Screening crystals that contain gallium for a given band gap

Here 11 crystals that contain gallium are screened for a band gap of 1.28 eV, within 0.05 eV. The band gap of each candidate is computed separately with PBE in VASP.

The candidates are listed below together with their formation energy. Each value is taken from earlier calculations.

| candidate | formation energy (eV/atom) |
|---|---|
| Cs2GaTlCl3F3 (R3m) | −1.742 |
| Al2GaAuSb4 (Cm) | −0.058 |
| GdGa3O6 (Cm) | −2.177 |
| LiGa (Fd-3m) | −0.330 |
| Ga3CoN (R3m) | 0.211 |
| VGaSb4S10 (Cm) | −0.311 |
| Eu3GaO (Pm-3m) | −1.344 |
| Sc2Al2GaInN6 (Amm2) | −0.855 |
| AlGa3Cu4O8 (P-3m1) | −1.503 |
| Ga2InP3 (P3m1) | −0.327 |
| Ga4As3P (I-42m) | −0.364 |

Earlier results for crystals that contain gallium show that those with a higher formation energy mostly have a smaller band gap. This guides the choice of candidates.

The first candidate is Ga3CoN. Its band gap comes out as 0.00 eV.

Since the result is too low, Eu3GaO is chosen next for its lower formation energy of −1.344 eV/atom. It yields 0.00 eV.

A result that is too low calls for a lower formation energy. The candidate GdGa3O6 has −2.177 eV/atom. It yields 1.91 eV.

A straight line through the last two results puts the target at a formation energy of about −1.902 eV/atom. Of the crystals left, Cs2GaTlCl3F3 comes nearest (−1.742 eV/atom) and gives 1.28 eV.

This value is within the tolerance. The search thus ends after four runs with this crystal.